**Finding the biaxial strain in the (001) plane that gives LaNbSi2O8 (I-4m2) a set minimum direct gap**

The task is to set the biaxial strain in the (001) plane so that the minimum direct gap of LaNbSi2O8 (I-4m2) is 2.24 eV, give or take 0.01 eV. We use PBEsol calculations in ABINIT. The relaxation of the structures was done beforehand, with PBE. The runs are limited to 0, +0.75, +1.5 and +2.25 %.

At 0 %, the first run gives 2.36 eV. The search started at one end of the range, and the result was too high. That leaves only the settings on one side. I chose +0.75 % for the next run. The result was 2.30 eV.

Fitting a straight line to the last two runs, we expect the target at about +1.50 %. We run at +1.5 %, as close as we can get. The result is 2.24 eV. This is within the tolerance, and the search is finished.